## Screening crystals that contain scandium for a target elastic constant C11

Which of 11 crystals that contain scandium has an elastic constant C11 of 145.1 GPa, within 10.0 GPa? The elastic constant C11 is calculated with r2SCAN in the unnamed plane-wave code, one candidate at a time. Each candidate's volume per atom, known from earlier calculations, is shown in the table.

| candidate | structure | volume per atom (Å³) |
|---|---|---|
| Li2ScInO4 | I-4m2 | 10.530 |
| Sc4Al3Ru | Im-3m | 18.427 |
| Y3Sc2InSb6 | P3m1 | 28.206 |
| ScAl2InN4 | P3m1 | 12.655 |
| ScAl3O6 | R-3 | 9.792 |
| La3ScN | Pm-3m | 27.823 |
| ScAl2In3N6 | P31m | 13.534 |
| ScRu | CsCl type | 16.283 |
| ScInO3 | R32 | 12.244 |
| LaSc2S4Br | P4/mmm | 29.510 |
| ScGaO3 | R3c | 10.602 |

Among crystals that contain scandium, earlier results show that a larger volume per atom mostly goes with a lower elastic constant C11, and the choice follows this.

The first candidate is La3ScN, and its elastic constant C11 comes out as 93.7 GPa. That is too low, so a crystal with a smaller volume per atom is next: Sc4Al3Ru, whose volume per atom is 18.427 Å³. It gives 138.7 GPa. This crystal is the one sought, matching 145.1 GPa. The search ends after two runs.